The pressure is sought at which the change in volume per atom of LiInO (P4/mmm) reaches -9.9 %, within 0.3 %. This is answered by calculations with PBEsol in VASP 6.6.1. Available settings: 2.5, 5, 7.5 and 10 GPa. No other settings can be run.

The starting point is 7.5 GPa. There, -8.1 % is found.

This result is too high. To find the direction, a second run is needed. At 10 GPa, it gives -10.1 %. The result is close enough to -9.9 %, and the search is complete.